Finding a target maximum zone-centre phonon frequency without LO shift among crystals of space group P4mm that contain germanium

Target: a maximum zone-centre phonon frequency without LO shift of 415 cm⁻¹ ± 9 cm⁻¹, among 12 crystals of space group P4mm that contain germanium. Each maximum zone-centre phonon frequency without LO shift is calculated individually with PBEsol in the unnamed plane-wave code. Known values of volume per atom from earlier calculations are collected here for all candidates.

\begin{tabular}{lr}
\hline
candidate & volume per atom (Å³) \\
\hline
IrRuSiGe & 13.385 \\
TiMoGe2 & 15.200 \\
VWSi3Ge & 13.343 \\
W2Si3Ge & 13.742 \\
Ni2Pd2SiGe & 12.849 \\
Zr2Ti2SiGe & 17.657 \\
Ti2V2SiGe & 14.354 \\
Ti2W2SiGe & 15.608 \\
Ni2Ru2SiGe & 12.423 \\
TiGeO3 & 12.372 \\
Mg2ZnGeO4 & 11.201 \\
VIrRuGe & 13.559 \\
\hline
\end{tabular}

The choice of candidate follows a trend seen in earlier results for crystals of space group P4mm that contain germanium: a larger volume per atom mostly comes with a lower maximum zone-centre phonon frequency without LO shift.

Starting with Mg2ZnGeO4, we obtain a maximum zone-centre phonon frequency without LO shift of 564 cm⁻¹. Above the target, so the search turns to a larger volume per atom. Ni2Pd2SiGe, at 12.849 Å³, yields 416 cm⁻¹. This crystal meets the target of 415 cm⁻¹ within tolerance, so the search stops.